### Finding the biaxial strain in the (010) plane that gives W3MoSe8 (Imm2) a chosen strain normal to the plane

The task is to find the biaxial strain in the (010) plane at which W3MoSe8 (Imm2) has a strain normal to the plane of -0.351 %. A result within 0.080 % counts. We use MACE-MPA-0+D3(BJ) in MACE 0.3.16. The answer must come from the settings we can actually run. Those are -1.6, -0.8, +0.8 and +1.6 %, and only those.

Run one, at -1.6 %, gives 0.785 %. So far the value is too high. Since a crystal that is stretched in a plane usually gets thinner across it, the search moves to -0.8 %. That run gives 0.393 %. A linear estimate from the last two runs puts the target near +0.72 %. We take the closest setting we have, +0.8 %. The result is -0.390 %. That is within the tolerance, so the search ends.